Among 10 bismuth-doped crystals, one with a substitution energy of 0.887 eV is sought. The tolerance is 0.100 eV. Candidates are calculated one after the other with PBE in GPAW 26.7.0. The distance to the site's neighbours of every candidate is known from earlier calculations. It is listed below.

```
candidate	crystal structure	defect	mean distance to neighbours (Å)
Si5Ge3	Cm	Bi-doped, cell of 32 atoms	2.6916
SiGeS4	I-4	Bi-doped, cell of 30 atoms	2.6120
SiGe5N8	I-4	Bi-doped, cell of 28 atoms	2.1672
NaAlGe	P4/nmm	Bi-doped, cell of 24 atoms	2.9034
GeSnO4	Pmn2_1	Bi-doped, cell of 24 atoms	2.1869
Si5Ge3C2	C2	Bi-doped, cell of 30 atoms	2.4082
SnSe2	I4_1/amd	Bi-doped, cell of 24 atoms	2.9019
SrCaF4	P4/mmm	Bi-doped, cell of 24 atoms	2.5944
CoNi3Si8	Pm-3m	Bi-doped, cell of 24 atoms	2.5246
TaSiC2	P3m1	Bi-doped, cell of 36 atoms	2.3000
```

Earlier results cover bismuth-doped crystals. In them, a lower substitution energy usually accompanies a larger distance to the site's neighbours. That trend guides which candidate comes next.

The opening candidate is Bi-doped CoNi3Si8, with a result of 3.030 eV.

The result is too high. Next comes Bi-doped SnSe2, with a larger distance to the site's neighbours of 2.9019 Å. Its value is 0.675 eV.

Too low. The next pick is Bi-doped SiGeS4, whose distance to the site's neighbours is smaller, at 2.6120 Å. The result is 2.516 eV.

The result is above the target. So a crystal with a larger distance to the site's neighbours comes next: Bi-doped Si5Ge3, at 2.6916 Å. It yields 1.489 eV.

In total, four runs were made. None produced the wanted crystal. Judging by the results and the guiding rule, the distance to the site's neighbours sought lies between 2.6916 Å and 2.9019 Å. No remaining candidate has a distance to the site's neighbours in that span. The closest value, 0.675 eV, belongs to Bi-doped SnSe2.